Finding the share of Zn replaced by Mg that gives Zn4SeS3 (Pmm2) a chosen volume per atom

The question is this. At which share of Zn replaced by Mg does the volume per atom of Zn4SeS3 (Pmm2) reach 22.631 Å³, within 0.100 Å³? We answer it with calculations using r2SCAN in VASP. The available settings are limited to 0, 25, 50 and 75 %. Other settings cannot be computed.

We start at 0 %. The result is 20.301 Å³.
The opening run, at one extreme of the settings, fell short of the target. Because of this, only settings on one side are left. We try 25 % next and obtain 21.055 Å³.
Drawing a straight line through the last two results, we expect the target near 77 %. We run at 75 %, the closest setting available, and obtain 22.603 Å³.
This meets the target of 22.631 Å³ within the tolerance. The search took three runs.

For reference, all of these runs are collected in the table that follows. They appear in the order in which they were carried out.

\begin{tabular}{lr}
\hline
share replaced (\%) & volume per atom (Å³) \\
\hline
0 & 20.301 \\
25 & 21.055 \\
75 & 22.603 \\
\hline
\end{tabular}